**Density of states near the Fermi level of CrB2 (P6/mmm) as a function of biaxial strain in the (0001) plane**

At which biaxial strain in the (0001) plane does the density of states near the Fermi level of CrB2 (P6/mmm) equal 0.728 states/eV per atom, within 0.005 states/eV per atom? BEEF-vdW calculations in VASP 6.6.1 are used to answer this. Runs are available at -1.5, 0, +1.5 and +3 % and at no intermediate or further settings.

Starting at 0 %, the calculated value is 0.710 states/eV per atom. Too low a value was obtained. With only one run the direction is unknown, so a second one is done at +3 %. It gives 0.748 states/eV per atom. A straight line through the last two runs reaches the target at about +1.4 %. The nearest available setting is +1.5 %, which gives 0.729 states/eV per atom. This is sufficiently close to the target of 0.728 states/eV per atom, so the search ends after three runs.